The lattice parameter c of TaNbO4 (Cmmm) is to be brought to 2.86 Å, within 0.01 Å. The required pressure is found by runs with PBEsol, done in CP2K. Calculations can be carried out at 0, 5, 10 and 20 GPa, and at no other settings.

First, 0 GPa is tried. It gives 2.90 Å. The present value is too high. The side to search is set by a known relation: pressure usually shortens the lattice parameters. Accordingly 5 GPa is used. It yields 2.88 Å. The target is placed at about 10.0 GPa by a straight line through the last two runs. The run at 10 GPa, the nearest setting, gives 2.86 Å. This lies within the tolerance of the target. The search is finished after three runs.

The runs are collected in the table below. They are given in the order in which they were carried out.

| pressure (GPa) | c (Å) |
|---|---|
| 0 | 2.90 |
| 5 | 2.88 |
| 10 | 2.86 |